The target is a volume per atom of 22.558 Å³ for Al3GaIn2P6 (P-4m2), within 0.040 Å³. To find the biaxial strain in the (110) plane that gives it, runs with PET-OMat-S in UPET were made. At present, runs can be set up at -3, -2, -1 and 0 % only.

A first run at −1 % results in 22.335 Å³.

Because stretching a crystal usually gives it more volume, a value that is too low calls for a move toward 0 %. The run there gives 22.567 Å³.

This lies within the tolerance, and the search ends here.

For exactly 22.558 Å³, interpolation between the runs suggests a setting of about −0.04 %.